### Biaxial strain in the (0001) plane required for a target Fermi velocity in RhMo (R-3m)

The task is to find the biaxial strain in the (0001) plane at which the Fermi velocity of RhMo (R-3m) reaches 5.72 ×10⁵ m/s, within 0.01 ×10⁵ m/s. This is determined by calculations with PBE in SIESTA 5.4.2. Permitted settings for the runs: -1, 0, +1 and +2 %.

The first run, at 0 %, gives 5.80 ×10⁵ m/s. The result exceeds the target. A second run at +2 %, needed to establish the direction, yields 5.59 ×10⁵ m/s. A straight line through the last two points meets the target at about +0.8 %, so the next run is at +1 %, the nearest available setting. It gives 5.72 ×10⁵ m/s. The deviation from the target is within the tolerance, which ends the search.